Determination of the biaxial strain in the (001) plane at which Sr2HfTiO6 (Amm2) attains a prescribed density

The following question is considered: at which biaxial strain in the (001) plane is a density of 6.15 g/cm³ obtained for Sr2HfTiO6 (Amm2), within 0.02 g/cm³? It is answered by calculations with PBE in VASP. The settings open to calculation are restricted to -2, -1, 0, +1 and +2 %.

The starting point is -1 %, for which 6.23 g/cm³ is found. The value obtained so far is too high. Since stretching a crystal usually lowers its density, the next run is made at 0 %, which gives 6.16 g/cm³. With this result the target of 6.15 g/cm³ is reached within the tolerance, and the search is ended.